Which of the crystals of space group C2 that contain sulfur has the band gap we need

We are looking among 9 crystals of space group C2 that contain sulfur for one with a band gap of 1.567 eV, to within 0.070 eV. Each candidate is calculated separately with r2SCAN in VASP. We did not relax the structures again here. They come from an earlier relaxation with PBE.

For every candidate we already know the mean atomic mass. It is listed below.

```
candidate  mean atomic mass (u)
GaAgSeS                    72.2
Ag6TeSBr2                  96.7
Si3SnS8                    38.3
Ge2Se3S                    69.0
BiSbS3                     85.4
ZrSnSe2S2                  72.0
SiSn3S8                    53.4
Ag6TeSI2                  106.1
Mg2C2S3O3                  21.7
```

Earlier results tell us that for crystals of space group C2 that contain sulfur, the band gap is mostly smaller when the mean atomic mass is higher. That guides the choice here.

We begin with Mg2C2S3O3 and obtain 2.838 eV. That is too high, so next we take a crystal with a higher mean atomic mass: Ge2Se3S, whose mean atomic mass is 69.0 u. It gives 2.041 eV. The linear estimate says a mean atomic mass of about 97.1 u. We pick Ag6TeSBr2, whose mean atomic mass of 96.7 u is the closest available, and obtain 0.808 eV. A linear estimate from the last two results points to a mean atomic mass of about 79.6 u. The closest remaining candidate is BiSbS3, at 85.4 u. It gives 1.528 eV. That is close enough to 1.567 eV, and this crystal is the one we were after.